For 14 crystals of space group P6_3/mmc, the question is which one has a Debye temperature of 328.13 K within 20.00 K. Runs use PET-OMAD-S with UPET, one crystal at a time.

The mean atomic mass is already known for each candidate:

| candidate | mean atomic mass (u) |
|---|---|
| Hf3Be | 136 |
| BaLiAs | 73 |
| NaNbS2 | 45 |
| KLiTe | 58 |
| SrMg2 | 45 |
| Rb3As | 83 |
| AlW2N | 102 |
| K3Bi | 82 |
| V4InC3 | 44 |
| BaAuSb | 152 |
| LiLaSi | 58 |
| TiAl3C3 | 24 |
| Li3Sb | 36 |
| InAuO2 | 86 |

Among crystals of space group P6_3/mmc, a higher mean atomic mass has mostly gone with a lower Debye temperature in earlier results. The choice of the next candidate relies on this, within crystals of space group P6_3/mmc only.

The search begins with K3Bi, whose Debye temperature comes out at 133.29 K. The result falls short of the target. Next is NaNbS2, whose mean atomic mass is lower at 45 u, and it gives 423.26 K. This is too high, so a crystal with a higher mean atomic mass is next: LiLaSi, with 58 u. It gives 322.04 K. This crystal is the one sought, and the search ends after three runs.